Question: which share of Ti replaced by Ge brings the maximum zone-centre vibration frequency of TiO2 (P6_3/mmc) to 1027 cm⁻¹, within 4 cm⁻¹? We use PBEsol calculations in VASP to find out. Pick the setting from this list: 0, 25, 50, 75 and 100 %. Other values cannot be run.

At 100 %, the first run gives 1086 cm⁻¹. The result of the first run, at an end setting, is too high. This leaves settings on one side only. So 75 % is the next choice. It gives 1059 cm⁻¹. A straight line through the last two runs reaches the target at about 45 %. The nearest available setting is 50 %. It gives 1029 cm⁻¹. We are close enough to 1027 cm⁻¹ now, so we stop. In total we made three runs.